Which of 14 gallium vacancies has a defect formation energy of 6.7 eV, within 0.3 eV? We calculate the defect formation energy for one candidate at a time. Each run uses SevenNet-0+D3(BJ) in SevenNet. For each candidate, the outward shift of the neighbours is already known from previous calculations. The table collects them.

```
candidate   crystal structure                                                                                defect  mean outward shift of neighbours (Å)
Ga5Sb2As3                 R3m                                            Ga vacancy (site 5 of 5), cell of 29 atoms                                 -0.35
LaGa2BiO6                  R3                                            Ga vacancy (site 1 of 2), cell of 29 atoms                                  0.18
Ga2TeSe                 P-6m2                                  Ga vacancy (next to 1 Ga and 3 Se), cell of 31 atoms                                 -0.52
Ga3SbAs2                 P3m1                                            Ga vacancy (site 2 of 6), cell of 35 atoms                                 -0.36
GaSb              zinc blende                                                          Ga vacancy, cell of 31 atoms                                 -0.32
AlGaSbAs                  R3m                                                          Ga vacancy, cell of 27 atoms                                 -0.33
Mg3AlGaO6                 R3m                                                          Ga vacancy, cell of 43 atoms                                  0.29
Ga2In2SeS3               P3m1  Ga vacancy (site 1 of 2), +1.5% biaxial strain in the (0001) plane, cell of 31 atoms                                  0.17
GaInSeS                 P-3m1                                                          Ga vacancy, cell of 31 atoms                                 -0.52
Ga2NiS4                     –                                                   Ga vacancy, sheet, cell of 27 atoms                                 -0.29
Ga8TeSe7                 P3m1                                            Ga vacancy (site 7 of 8), cell of 47 atoms                                 -0.61
Sc2AlGaN4                 I-4                                                          Ga vacancy, cell of 31 atoms                                  0.25
Ga3In2P3S3               Pmm2                                            Ga vacancy (next to 4 P), cell of 32 atoms                                 -0.31
AlGa2N3                  P3m1                                            Ga vacancy (site 1 of 4), cell of 47 atoms                                  0.28
```

Earlier data on gallium vacancies help here. In these, the defect formation energy is mostly higher where the outward shift of the neighbours is larger. This tells us which candidate to try. The first calculation is for the Ga vacancy in Ga5Sb2As3. It gives 1.0 eV. We are below the target. Next is the Ga vacancy in Mg3AlGaO6, with a larger outward shift of the neighbours of 0.29 Å. Its result is 8.1 eV. The last two results give a linear estimate. The target should lie at an outward shift of the neighbours of about 0.16 Å. Among those left, the Ga vacancy in Ga2In2SeS3 is closest at 0.17 Å. It yields 2.4 eV. A linear estimate from the last two results points to an outward shift of the neighbours near 0.26 Å. The closest remaining candidate is the Ga vacancy in Sc2AlGaN4 (0.25 Å). The result is 7.2 eV. The result is above the target. The next candidate should have a smaller outward shift of the neighbours. We take the Ga vacancy in LaGa2BiO6, whose outward shift of the neighbours is 0.18 Å. It gives 6.8 eV. The result is close enough to the target. This crystal is the answer.